WMoS4 (P-6m2), density. Want 6.049 g/cm³, within 0.020 g/cm³. Will scan biaxial strain in the (0001) plane. PBE+D3(BJ) calculations in GPAW 26.7.0. Settings are limited to 0, +1.5, +3 and +4.5 %. Other values cannot be run.

Started at 0 %. Result: 6.516 g/cm³.
+3 % is next, because stretching a crystal usually lowers its density and the value so far is too high. It gives 6.201 g/cm³.
From a straight line through the last two results: about +4.4 %. Nearest setting, +4.5 %, gives 6.052 g/cm³.
This meets the target of 6.049 g/cm³. Done after three runs.